## Density of Cd5PbSe6 (P3m1) as a function of biaxial strain in the (0001) plane

At which biaxial strain in the (0001) plane does Cd5PbSe6 (P3m1) reach a density of 5.33 g/cm³, within 0.01 g/cm³? Runs with PBE in VASP answer this. We can compute at -1.2, 0, +1.2 and +2.4 %, and at no setting in between.

At +1.2 % the result is 5.40 g/cm³.

As stretching a crystal usually lowers its density, a value that is too high calls for a step toward +2.4 %. That run gives 5.33 g/cm³. This is within tolerance of the target, so the search ends.